Calculations with PBEsol (Quantum ESPRESSO 7.5) were run on one candidate after the other to find which of 10 crystals that contain niobium has a volume per atom of 11.19 Å³, with a tolerance of 0.30 Å³. The mean atomic mass is already known for every candidate and is listed below.

| candidate | structure | mean atomic mass (u) |
|---|---|---|
| HfNbCr2Mo4 | P4/mmm | 95 |
| HfTi2NbO8 | Cm | 41 |
| TiNbPb2O6 | Pmm2 | 65 |
| TaNb2CN2 | P-6m2 | 68 |
| Sr2NbSbTe6 | P-3m1 | 116 |
| Nb2AsC | P6_3/mmc | 68 |
| Sr2TiNbO6 | Fm-3m | 41 |
| HfTiNb2C4 | R3m | 58 |
| ZrHfNb2O8 | I-42m | 49 |
| ZrNbSi | P3m1 | 71 |

Earlier results for crystals that contain niobium show that those with a higher mean atomic mass mostly have a larger volume per atom. This trend guided the choice of candidates. To begin, ZrHfNb2O8 is taken, giving a volume per atom of 10.62 Å³. Below target. Next is HfTiNb2C4, chosen for its higher mean atomic mass (58 u), with the result 11.04 Å³. This crystal is therefore the one sought, and the search ends here.